I searched 11 crystals that contain platinum for a density of 7.04 g/cm³ within 0.40 g/cm³. The density of each candidate was computed individually with PBE in the unnamed code. The following table gives the known mean atomic mass for every candidate.

| candidate | structure | mean atomic mass (u) |
|---|---|---|
| PtSe2 | cubic Laves | 117.7 |
| PtC3 | P4/mmm | 57.8 |
| Pd2PtSe6 | P-31m | 98.0 |
| Be2Pt | I4_1/amd | 71.0 |
| PtSO | P3m1 | 81.0 |
| RbPtH6 | Pm-3m | 35.8 |
| Pt8H | P-3m1 | 173.5 |
| Pd3PtSe4 | P4_2/m | 103.8 |
| PtSe | rock salt | 137.0 |
| PtAs2 | Pa-3 | 115.0 |
| FePt4 | P6_3/mmc | 167.2 |

Earlier results show a tendency among crystals that contain platinum: a higher mean atomic mass mostly goes with a higher density. This served as a guide for the choice. I began with Pd3PtSe4, which gave 8.39 g/cm³. To bring the value down, I chose Pd2PtSe6, whose mean atomic mass is lower at 98.0 u. Its result was 7.76 g/cm³. The value was too high. PtSO has a lower mean atomic mass (81.0 u) and gave 8.37 g/cm³. Contrary to the rule, PtSO took the value further from the target, which shows that the mean atomic mass alone does not decide. As the result was above the target, the next candidate needed a lower mean atomic mass. Be2Pt, with 71.0 u, gave 10.58 g/cm³. The result for Be2Pt moved away from the target, against the rule of thumb, so the mean atomic mass is not all that counts. With the result too high, a lower mean atomic mass was called for, and RbPtH6 (35.8 u) came next, giving 6.93 g/cm³. With this result inside the tolerance, this crystal is the one sought, found after five runs.